Among 12 crystals of space group P3m1, I looked for one with a band gap of 3.532 eV (within 0.100 eV), calculating the candidates one after another with G0W0@PBE in VASP. The geometries used here come from an earlier relaxation with PBEsol.

The mean atomic mass is already known for every candidate and is listed below.

| candidate | mean atomic mass (u) |
|---|---|
| MgZnHgS3 | 64 |
| AlIn3P4 | 62 |
| MgZn2S3 | 42 |
| Mg3HgSe2S2 | 62 |
| Sc2AlGaN4 | 30 |
| ZnBeCdTe3 | 95 |
| SrGaGeH | 58 |
| CaMg2BiP | 66 |
| CsTiTlF6 | 55 |
| LaAlAsP | 68 |
| Mg2TeS | 52 |
| GaAlP2 | 40 |

In earlier results for crystals of space group P3m1, those with a higher mean atomic mass have mostly had a smaller band gap, and this guides the choice here.

First up is GaAlP2, with a result of 2.252 eV. As the result lies below the target, the search continues with Sc2AlGaN4, where the mean atomic mass is lower at 30 u, and obtains 3.568 eV. Since this meets the target value 3.532 eV, the search is finished.